The task is to find, among 11 point defects in crystals that contain arsenic, one with a change in volume per atom of -1.348 % ± 0.200 %. Candidates are calculated one after another with LDA in GPAW. For each candidate, the table lists the distance to the site's neighbours obtained in earlier calculations.

```
candidate   crystal structure                      defect  mean distance to neighbours (Å)
Ga5SbAs4                  R3m  Ge-doped, cell of 30 atoms                             2.41
Ga6AsP5                  P3m1                       5% Ge                             2.39
Al2Ga2As3P                 Pm                    16.7% Si                             2.40
ZnGeAs2                 I-42d                      25% Cu                             2.32
GaAs                     Pa-3                    12.5% Te                             2.70
Al5InAs6                P-3m1                      20% Pb                             3.09
AlAs                 wurtzite                    12.5% Pb                             2.71
Ba3AsN                  Pm-3m                      25% Te                             3.86
B2SbAs                    R3m  Zn-doped, cell of 28 atoms                             2.36
AlGaInAs3                Pmm2  Sn-doped, cell of 24 atoms                             2.62
AlGaIn4As6               P3m1  Sn-doped, cell of 36 atoms                             2.61
```

A guide for the search comes from earlier results for point defects in crystals that contain arsenic. Within this group, a larger distance to the site's neighbours mostly goes with a larger change in volume per atom.

We start with Ge-doped Ga5SbAs4. Its change in volume per atom comes out as -0.536 %. Because the last result exceeds the target, ZnGeAs2 with 25% Cu is taken next for its smaller distance to the site's neighbours of 2.32 Å. Its result is -1.464 %. With this the search is complete. This crystal meets the target of -1.348 % within the tolerance.